We have 11 crystals of space group Fm-3m that contain oxygen and want one with a lattice parameter a of 8.04 Å, give or take 0.03 Å. The lattice parameter a is calculated with SevenNet-l3i5, using SevenNet, for one crystal at a time.

The mean atomic mass of all candidates is known beforehand and is given in the table.

<table>
<tr><th>candidate</th><th>mean atomic mass (u)</th></tr>
<tr><td>Ba2ScNbO6</td><td>50.85</td></tr>
<tr><td>RbW2O6</td><td>61.02</td></tr>
<tr><td>TaPb2BiO6</td><td>90.03</td></tr>
<tr><td>Mg2NbAlO6</td><td>26.45</td></tr>
<tr><td>Lu2TiCoO6</td><td>55.27</td></tr>
<tr><td>TaTlPb2O6</td><td>89.57</td></tr>
<tr><td>TaPb2SbO6</td><td>81.31</td></tr>
<tr><td>Ba2TiNbO6</td><td>51.14</td></tr>
<tr><td>Ba2FeTeO6</td><td>55.41</td></tr>
<tr><td>TaPb2AsO6</td><td>76.63</td></tr>
<tr><td>Ca2FeTeO6</td><td>35.96</td></tr>
</table>

Among crystals of space group Fm-3m that contain oxygen, a higher mean atomic mass has mostly gone with a larger lattice parameter a in earlier results. This tells us where to look first.

We begin with Ba2TiNbO6, which gives 8.19 Å. That is too high, so we turn to a crystal with a lower mean atomic mass: Ca2FeTeO6, with 35.96 u. It gives 8.02 Å. So this crystal fits the target within the tolerance, and we stop here.